## Crystals of space group Cm: a search by Young's modulus

Among 13 crystals of space group Cm, we want one whose Young's modulus comes to 43.1 GPa, within 7.0 GPa. The calculations use SevenNet-0 in SevenNet, one candidate at a time. Before we start, it helps to look at the volume per atom of each candidate. These values come from earlier calculations:

| candidate | volume per atom (Å³) |
|---|---|
| YAl2Ga2InN6 | 13.2 |
| Sc2TaNbAgAu | 19.6 |
| Al12Sb2AsP9 | 22.2 |
| Al5Cu4Ag | 14.8 |
| YAl3In2N6 | 13.5 |
| Hf8C3N3 | 13.9 |
| TaAg2Pt2 | 16.6 |
| TiTaNbAl9 | 16.0 |
| Sc2Ge2Te5 | 29.7 |
| NaMn2HO5 | 11.6 |
| MgZnCdO3 | 13.7 |
| WMo7N8 | 10.3 |
| Al3Ga3In2N8 | 12.3 |

We can use a trend seen in earlier results for crystals of space group Cm. Those with a larger volume per atom mostly have a lower Young's modulus, which tells us where to look.

The first candidate is WMo7N8, which gives 366.3 GPa.

The value is above the target. We move to a larger volume per atom and pick Sc2Ge2Te5, with 29.7 Å³, which gives 46.8 GPa.

This crystal meets the target of 43.1 GPa, so no more candidates need to be checked. In total the search took two runs.